## Crystals of space group P-43m: locating a crystal with a chosen bulk modulus

The goal is a bulk modulus of 157.3 GPa, within 3.0 GPa. We test 13 crystals of space group P-43m one by one, using WC in SIESTA 5.4.2.

Known values of volume per atom from earlier calculations:

| candidate | volume per atom (Å³) |
|---|---|
| CdHg3Se4 | 29.14 |
| Si3As4 | 21.68 |
| AlIn3P4 | 24.45 |
| ZnCd3Se4 | 26.94 |
| Cd3HgSe4 | 28.61 |
| Si3Bi4 | 31.07 |
| Hg3PbTe4 | 36.63 |
| ZnCd3O4 | 14.99 |
| Zn3CdO4 | 12.79 |
| Zn3PbTe4 | 32.05 |
| ZnCd3Te4 | 32.91 |
| Cu3AgI4 | 28.01 |
| Si5Sn3 | 25.38 |

In earlier results for crystals of space group P-43m, a lower bulk modulus mostly comes with a larger volume per atom. Candidates are chosen with this in mind.

1. We start with ZnCd3Te4. It gives 45.3 GPa.
2. Since this is too low, a crystal with a smaller volume per atom is taken next: ZnCd3O4, with a volume per atom of 14.99 Å³, which gives 119.0 GPa.
3. Below the target, the search moves to a smaller volume per atom and takes Zn3CdO4 (12.79 Å³). This gives 157.7 GPa.

The result is close enough to 157.3 GPa, so this is the crystal looked for.